Worked exercise: searching crystals of space group C2 for a given formation energy

The task is to find, among 13 crystals of space group C2, a crystal with a formation energy of -1.470 eV/atom, within 0.070 eV/atom. The formation energy is computed for one candidate after another, using PBE in GPAW.

The table lists the mean nearest-neighbour distance of each candidate. These values come from earlier calculations.

```
candidate,mean nearest-neighbour distance (Å)
Al4N3F3,1.8860
CdHg5S6,2.4101
Nb8AsP7,2.5369
Ge2SnO6,1.7993
Si3SnO8,1.6657
CdHg5Se6,2.5505
CdHg5Te6,2.7513
Ti2SiGe3,2.6169
TeSe5,2.4538
Ge4Se5S3,2.3199
Cu3Au7,2.7321
Si2SeS3,2.1836
Si2Se3S,2.2386
```

Among crystals of space group C2, a larger mean nearest-neighbour distance mostly goes with a higher formation energy. This is known from earlier results. It helps us choose the next candidate.

Step 1: calculate Si2Se3S. The result is -0.467 eV/atom. This is too high. So we choose a crystal with a smaller mean nearest-neighbour distance: Ge2SnO6, with 1.7993 Å. It gives -1.497 eV/atom. The result agrees with the target -1.470 eV/atom within the tolerance. The search ends with this crystal after two runs.